Among 13 crystals of space group P-3m1 that contain carbon, one with a Grüneisen parameter within 0.020 of 1.216 is sought. Calculations are performed with PBEsol in VASP for a single candidate at a time. The shear modulus of each candidate is known from earlier calculations and is listed below.

```
candidate  shear modulus (GPa)
Cs2PdC2                     13
TaNbC2                     169
K2PtC2                      20
Rb2PtC2                     18
HfMoC2                     156
Ti2TaC2N                   213
Hf2TaC2N                   204
Hf2TiC3                    186
VMoC2                      201
Zr2TaC2N                   190
Hf2TiC2N                   202
ZrHf2C3                    182
Hf2TaC3                    214
```

For crystals of space group P-3m1 that contain carbon, earlier results indicate that the Grüneisen parameter is mostly larger where the shear modulus is higher. This trend is used to choose the next candidate.

1. The first candidate is TaNbC2, with a calculated Grüneisen parameter of 1.569.
2. The value is above the target. A lower shear modulus is therefore sought, and K2PtC2 (20 GPa) is calculated next, giving 1.208.

Accordingly, this is the crystal sought, and the search is concluded.